**Candidate selection for a required maximum zone-centre phonon frequency without LO shift among crystals of two elements**

This memo sets out a search among 11 crystals of two elements for a maximum zone-centre phonon frequency without LO shift of 278.32 cm⁻¹ within 7.00 cm⁻¹, calculating one candidate at a time with PET-OMat-S in UPET.

Values of volume per atom from earlier calculations are available for all candidates and are given here.

| candidate | volume per atom (Å³) |
|---|---|
| CoCu3 (Pmm2) | 11.58 |
| PtRu5 (P-6m2) | 14.09 |
| SrPd2 (cubic Laves) | 20.82 |
| Ga4Ni (I4/mmm) | 17.43 |
| Co2Pd (CdI2 type) | 12.56 |
| WN (NiAs type) | 10.20 |
| AlAu5 (P-62m) | 17.48 |
| MnSe (rock salt) | 19.93 |
| GdAg (CsCl type) | 25.04 |
| Ag3Pd (I4/mmm) | 17.07 |
| LaHg2 (P6/mmm) | 27.07 |

The selection draws on earlier results for crystals of two elements, in which a larger volume per atom has mostly been accompanied by a lower maximum zone-centre phonon frequency without LO shift.

Starting with PtRu5, the maximum zone-centre phonon frequency without LO shift comes out at 261.16 cm⁻¹. This is below the target, so a crystal with a smaller volume per atom was chosen next: Co2Pd, whose volume per atom is 12.56 Å³. It gives 281.61 cm⁻¹. This crystal meets the requirement, and no further candidates need checking.